Using PBEsol in the unnamed plane-wave code, I searched for the uniaxial strain along z at which the calculated volume per atom of BeTe (zinc blende) equals 22.09 Å³ to within 0.04 Å³. Calculations can be carried out only at the following settings: -3, -2.5, 0 and +0.5 %.

The initial calculation at 0 % resulted in 22.00 Å³. The value obtained so far was too low. Since stretching a crystal usually gives it more volume, I chose +0.5 % as the next setting, which gave 22.11 Å³. With this value inside the tolerance, I stopped the search after two runs in total. If I interpolate between the runs, I obtain about +0.409 % as the setting giving exactly 22.09 Å³.